The question is which strain along [010] under uniaxial stress brings the density of WP2 (Cmc2_1) to 9.129 g/cm³, within 0.010 g/cm³. Runs with PET-MAD-S 1.6 in UPET 0.3.1 are used to find it. Only the settings -2, -1, 0, +1 and +2 % are accessible in the calculations.

The search begins at -2 %, which gives 9.280 g/cm³. It is known that stretching a crystal usually lowers its density. With the current value too high, this fixes the side on which the next setting lies. The run at -1 % gave 9.232 g/cm³. Following a straight line through the two latest results, the target should lie near +1.1 %. The run is made at +1 % and yields 9.134 g/cm³. The result meets the target of 9.129 g/cm³ within the tolerance. No further run is needed, and the search ends after three runs.

The runs described above are summarised below in chronological order.

| strain (%) | density (g/cm³) |
|---|---|
| -2 | 9.280 |
| -1 | 9.232 |
| 1 | 9.134 |